Out of 13 crystals of two elements, I looked for one with a maximum zone-centre phonon frequency without LO shift of 275.1 cm⁻¹, within 10.0 cm⁻¹. Each candidate was calculated in turn using MS2 in GPAW. Values of the volume per atom from earlier calculations are available for all the candidates and are listed in the table.

```
candidate	volume per atom (Å³)
InP (zinc blende)	25.622
RbH (rock salt)	27.143
GaSb (zinc blende)	28.519
GaP (zinc blende)	20.719
CdSe (zinc blende)	28.489
CdS (zinc blende)	25.271
WMo (CsCl type)	15.534
RbCl (P6_3/mmc)	44.779
AlAs (wurtzite)	22.976
NbMo (CsCl type)	16.480
CdTe (zinc blende)	34.187
TlCl (rock salt)	32.636
GaAs (zinc blende)	22.990
```

Earlier results for crystals of two elements show that those with a larger volume per atom mostly have a lower maximum zone-centre phonon frequency without LO shift, and this was used to guide the choice of candidates. I began with GaP, which gives 373.9 cm⁻¹. Since the result is too high, I moved to CdSe, whose volume per atom is larger at 28.489 Å³, and this gives 163.7 cm⁻¹. The last two results give a linear estimate of about 24.371 Å³ for the volume per atom. Among those left, CdS comes nearest at 25.271 Å³, and its result is 231.6 cm⁻¹. Based on a straight line through the last two results, the volume per atom needed is about 23.209 Å³. The closest remaining candidate is GaAs (22.990 Å³), giving 273.7 cm⁻¹. The result is within the tolerance of the target, which means this is the crystal being looked for. The search took four runs.